**Finding the biaxial strain in the (0001) plane that gives ZnS (wurtzite) the right density**

At what biaxial strain in the (0001) plane does ZnS (wurtzite) arrive at a density of 4.27 g/cm³, give or take 0.01 g/cm³? The search below answers this with LDA calculations in VASP. Because runs can only be performed at 0, +1, +2 and +3 %, the question comes down to choosing among these settings.

The first run, at 0 %, gives 4.33 g/cm³.

So far the result is too high. Physics offers a guide here: stretching a crystal usually lowers its density. Following that hint, the next run uses +1 % and yields 4.27 g/cm³. That is within the tolerance, so the search ends there, after two runs.